The target is a density of states near the Fermi level of 0.379 states/eV per atom, within 0.010 states/eV per atom, among 10 crystals of two elements. Each candidate is calculated separately with vdW-DF3-opt2 in Quantum ESPRESSO 7.5. Before these calculations, all structures had been relaxed with r2SCAN. The mean atomic mass of each candidate is already known:

| candidate | structure | mean atomic mass (u) |
|---|---|---|
| Ni3Sn | P6_3/mmc | 74 |
| TaS | I4_1md | 107 |
| Y3N2 | R-3m | 59 |
| TaIr3 | P6_3/mmc | 189 |
| TaNi3 | P6_3/mmc | 89 |
| Cu3Pt | Cu3Au type | 96 |
| HgS | rock salt | 116 |
| CuAg | CsCl type | 86 |
| CuPd | CsCl type | 85 |
| Sc3N2 | R-3m | 33 |

In earlier results for crystals of two elements, mean atomic mass and density of states near the Fermi level mostly move in opposite directions, a higher mean atomic mass coming with lower values of density of states near the Fermi level. The next candidate is chosen accordingly.

Calculated first, Y3N2 gives 0.662 states/eV per atom. This is above the target. A candidate with a higher mean atomic mass should help, and HgS has one, at 116 u. Its result is 0.497 states/eV per atom. This is more than the target, which points toward a higher mean atomic mass. TaIr3, with 189 u, gives 0.378 states/eV per atom. The search therefore ends here with the crystal sought.